# Li4SeS (R-3m): search over thickness of a film with (11-20) faces for a target ionisation energy

Aim of this series: the thickness of a film with (11-20) faces giving Li4SeS (R-3m) an ionisation energy of 5.470 eV within 0.004 eV, found from runs with LDA in Quantum ESPRESSO 7.5. Before these runs, the structures had been relaxed using PBE. We could run the calculations at 4.2, 6.2, 8.3 and 10.4 Å, and at no other settings.

The first run, at 6.2 Å, gave 5.460 eV. Too low. With only one point the direction was not known, so a second run followed at 10.4 Å, giving 5.480 eV.

Target bracketed by 6.2 Å and 10.4 Å. Next run at 8.3 Å, in between: 5.469 eV. That met the target within the tolerance. The search was closed after three runs.